The goal is a minimum direct gap of 1.03 eV, with a tolerance of 0.20 eV. We go through 8 crystals of space group P6_3mc one at a time and calculate the minimum direct gap with rSCAN in VASP. Before these calculations, we relax all crystal structures with PBEsol. We already know the mean atomic mass of each candidate. The values follow.

\begin{tabular}{lr}
\hline
candidate & mean atomic mass (u) \\
\hline
SiCO4 & 17 \\
GaInN2 & 53 \\
SiGeO4 & 27 \\
Al2GaN3 & 28 \\
Mg2Pd3O8 & 38 \\
Mg2Pt3O8 & 59 \\
Mg2Ni3O8 & 27 \\
SnSiO4 & 35 \\
\hline
\end{tabular}

The search draws on earlier results for crystals of space group P6_3mc, which show that a higher mean atomic mass mostly comes with a smaller minimum direct gap.

The first candidate is GaInN2, with a minimum direct gap of 0.62 eV.

Since the value is too low, the next choice is Mg2Pd3O8, with a lower mean atomic mass of 38 u. The calculation returns 1.09 eV.

This crystal is the one the search looks for, so the search ends here.